There are 12 crystals of space group P4/mmm to choose from. We want a volume per atom of 45.275 Å³, with a tolerance of 1.000 Å³. The unnamed code computes one candidate at a time with PBE.

The mean atomic mass is known for all candidates. The table gives it.

| candidate | mean atomic mass (u) |
|---|---|
| CsBe | 71 |
| Al4Ir | 60 |
| Sb5O | 104 |
| ZnCd2TeO2 | 75 |
| LuYN2 | 73 |
| La2Y2O | 94 |
| HfH5 | 31 |
| LaNb2N3 | 61 |
| InSb2As3 | 97 |
| InCuO | 65 |
| Y2ZnB4 | 41 |
| HgTe | 164 |

Among crystals of space group P4/mmm, a higher mean atomic mass mostly goes with a larger volume per atom. Earlier results show this. We use it to pick the next candidate.

We start with LuYN2. The result is 14.155 Å³. Too low. The next candidate needs a higher mean atomic mass. We take Sb5O, at 104 u. The result is 45.239 Å³. This crystal is the one we were looking for. The search ends.